# Finding the pressure that gives Sb2TeSe2 (R-3m) a chosen density

Which pressure gives Sb2TeSe2 (R-3m) a density of 6.104 g/cm³? A result within 0.010 g/cm³ counts as a hit. Runs are made with optB88-vdW in VASP. Only a fixed set of settings is available. These are 0, 0.5, 1 and 2 GPa.

The first run is at 2 GPa. It gives 6.240 g/cm³.

The last result was too high. The next step follows from the fact that pressure raises the density. We therefore try 1 GPa. The run gives 6.110 g/cm³. The value lies within the tolerance. We stop after two runs.